The question addressed here is at which biaxial strain in the (0001) plane the density of TiHgB2O6 (R-3) equals 5.62 g/cm³ to within 0.01 g/cm³. Calculations with MACE-MPA-0 in MACE are used to answer it. The available runs are restricted to the settings -1.5, -0.75, 0, +0.75 and +1.5 %.

The search starts at 0 %, where the result is 5.58 g/cm³.

As the current value is too low and stretching a crystal usually lowers its density, the search moves to -0.75 %. The result there is 5.62 g/cm³.

The value is within the tolerance of the target, so the search stops here, after two runs in total.